### Finding a crystal with a given band gap among crystals that contain silicon

Calculations with mBJ in VASP were used to find, among 17 crystals that contain silicon, one whose band gap is 8.83 eV, within 0.20 eV. One candidate was calculated at a time. All structures used here had first been relaxed with PBE.

For each candidate, the mean atomic mass, which was known beforehand, is given in the following table.

```
candidate              mean atomic mass (u)
Si7Ge (Cmm2)                           33.7
HfSi4C5 (Imm2)                         35.1
Si3Ge (Fmm2)                           39.2
Si2Te3S (C2)                           78.5
ZnIn6SiN8 (P3m1)                       55.9
TiSi5C6 (P3m1)                         21.7
SiGeO4 (P2)                            27.5
HfSiC2 (P6_3mc)                        57.6
ZrSiO4 (I-4m2)                         30.6
Si3C (P3)                              24.1
SiO2 (C222_1)                          20.0
Si5GeN8 (Pm)                           23.2
SiC (zinc blende)                      20.0
Co3RhSi4 (R3)                          49.0
TiNiSi (half-Heusler)                  44.9
ZnSiN2 (P3m1)                          30.4
TiSi2SnO8 (Pmmm)                       29.2
```

For crystals that contain silicon, a higher mean atomic mass has been found in earlier results to go mostly with a smaller band gap. The choice was guided by this.

1. For TiSi5C6, the first candidate, the band gap came out as 1.46 eV.
2. Too low a result was obtained, and the next candidate, SiO2, was picked for its lower mean atomic mass of 20.0 u. Its result is 8.72 eV.

This lies within the tolerance, and the search was stopped after two runs, with this crystal as the result.